### Tuning the volume per atom of Cr2MoSi6 (C222) through the biaxial strain in the (001) plane

The aim of this part of the work was to locate the biaxial strain in the (001) plane for which the volume per atom of Cr2MoSi6 (C222) equals 12.65 Å³ within a tolerance of 0.01 Å³. The calculations were carried out with PET-OMat-S in UPET. Since runs are possible only at -0.5, 0, +0.5 and +1 %, the answer is restricted to these values.

The first calculation, at -0.5 %, gives 12.41 Å³.

It is known that stretching a crystal usually gives it more volume. As the current result was too low, this pointed to +0.5 % as the next setting, and the run there gave 12.57 Å³.

From a linear estimate through the previous two runs, the target should lie at about +1.00 %. The closest setting that can be used is +1 %, and it gives 12.65 Å³.

This value lies within the tolerance, so the search was complete after three runs.

The following table reports each of these runs in turn, following the order in which they were performed.

| strain (%) | volume per atom (Å³) |
|---|---|
| -0.5 | 12.41 |
| 0.5 | 12.57 |
| 1 | 12.65 |